At which share of Sn replaced by Al does the lattice parameter a of TiWSn4 (Fdd2) reach 5.519 Å, within 0.002 Å? We answer this with PBEsol calculations in Quantum ESPRESSO 7.5. Only the settings 0, 25, 50 and 75 % are available, so the search is limited to these values.

At 50 %, the first result is 5.509 Å. That is too low. One run does not show which way to go, so a second run follows at 75 %. It gives 5.499 Å. The linear estimate from the last two runs puts the target near 25 %. We run at 25 %, the closest setting available, and get 5.518 Å. This meets the target of 5.519 Å within the tolerance. The search is complete.